At which pressure does CO2 (Cmce) reach an effective hole mass of 2.391 mₑ, within 0.020 mₑ? We answer that by running r2SCAN+rVV10 calculations in VASP. We can only run it at 0, 0.5, 1 and 2 GPa, so those are the settings to pick from.

Our first run is at 0.5 GPa, and it comes out at 2.469 mₑ. That's too high, and from one run we can't tell which way to go, so we try 1 GPa. It gives 2.385 mₑ. This is close enough to 2.391 mₑ, within the tolerance, so the search is done after two runs.